Which biaxial strain in the (001) plane gives Al3SbAs2 (I-4m2) the wanted mean nearest-neighbour distance

We searched for the biaxial strain in the (001) plane that gave Al3SbAs2 (I-4m2) a mean nearest-neighbour distance of 2.5148 Å, within 0.0020 Å. The calculations used PBE in VASP 6.6.1. We could run the calculations at -2, -1, 0, +1 and +2 % and at no other settings.

First we tried −1 %. That gave 2.5234 Å. We had a value that was too high. The physics was clear: stretching a crystal usually moves its atoms apart. So −2 % came next. Its result was 2.5143 Å.

That fell within the tolerance. No further run was needed. An interpolation between the runs placed exactly 2.5148 Å at about −1.95 %.